For AlGa3O6 (Cm), the question was which biaxial strain in the (010) plane would bring the minimum direct gap to 2.560 eV, within 0.020 eV. Runs with PBEsol in Quantum ESPRESSO were made to settle it. Only -1, 0, +1 and +2 % were open to calculation, so the answer had to be chosen from among these values.

A first run was made at 0 %. It gave 2.690 eV. As the first value was too high and its trend unknown, a second run was made at +1 %, which gave 2.597 eV.

Since the last step had not gone far enough, we continued to +2 %, which gave 2.492 eV. No setting met the target. The results for +1 % and +2 %, two neighbouring settings, bracketed 2.560 eV, but both lay outside the tolerance. The nearest was +1 % at 2.597 eV, and linear interpolation between them put the target at roughly +1.4 %.

The following table summarises the runs in the order in which they were done.

```
strain (%),minimum direct gap (eV)
0,2.690
1,2.597
2,2.492
```